We search 9 crystals that contain gallium for a transverse speed of sound of 2.57 km/s within 0.04 km/s. The transverse speed of sound of each candidate is calculated separately with PET-OMAD-S in UPET. Previous calculations give the mean nearest-neighbour distance of all candidates. They are shown in the following table.

| candidate | structure | mean nearest-neighbour distance (Å) |
|---|---|---|
| Ga2CuPSe2 | I-4m2 | 2.36 |
| Ga5InAs4P2 | Pm | 2.42 |
| Ga2CuPSeS | C222_1 | 2.31 |
| GaCuS2 | I-42d | 2.27 |
| YGa4InN6 | Cm | 1.98 |
| GaInAsP | P-4m2 | 2.47 |
| Ga7AsN6 | R3m | 1.97 |
| Li2AlGaSe4 | I-4 | 2.43 |
| ZnGaInSe4 | I-4 | 2.46 |

For crystals that contain gallium, earlier results link the mean nearest-neighbour distance to the transverse speed of sound. Those with a larger mean nearest-neighbour distance mostly have a lower transverse speed of sound. The search makes use of this trend.

The first candidate is GaCuS2, with a transverse speed of sound of 2.76 km/s.

Since the value is too high, Ga2CuPSe2 is taken next for its larger mean nearest-neighbour distance of 2.36 Å. The result is 2.54 km/s.

This crystal meets the target within the tolerance. The search is complete.